The aim was a maximum zone-centre phonon frequency without LO shift of 310 cm⁻¹ for GaInAsP (Pmm2), within 1 cm⁻¹, by adjusting the biaxial strain in the (001) plane. All runs were PBE calculations in VASP. We can run at -1.5, -0.75, 0, +0.75 and +1.5 %, but not at anything in between or beyond those.

At 0 %, the starting point, the result was 306 cm⁻¹. Since the result is below the target and one run says nothing about the direction, I ran a second calculation at −1.5 %, which came to 314 cm⁻¹. A straight line through the last two runs reaches the target at about −0.75 %. The nearest available setting is −0.75 %, which gave 310 cm⁻¹. That falls within the tolerance, so no further runs were needed.